HfTi3O8 (C2/m): adjusting biaxial strain in the (100) plane to reach a chosen density

At which biaxial strain in the (100) plane does the density of HfTi3O8 (C2/m) come to 5.623 g/cm³, within 0.008 g/cm³? We answer this with MACE-MPA-0+D3(BJ) runs in MACE 0.3.16. The only settings we can calculate are 0, +1.5, +3 and +4.5 %.

At +4.5 % the calculation returns 5.511 g/cm³.

So far the value is too low, and stretching a crystal usually lowers its density. This points to +3 % as the next setting. It gives 5.565 g/cm³.

Drawing a straight line through the last two points puts the target near +1.4 %. At +1.5 %, the nearest option, we obtain 5.619 g/cm³.

The result falls within the tolerance, and the search ends.

The following table collects the runs above in chronological order.

\begin{tabular}{lr}
\hline
strain (\%) & density (g/cm³) \\
\hline
4.5 & 5.511 \\
3 & 5.565 \\
1.5 & 5.619 \\
\hline
\end{tabular}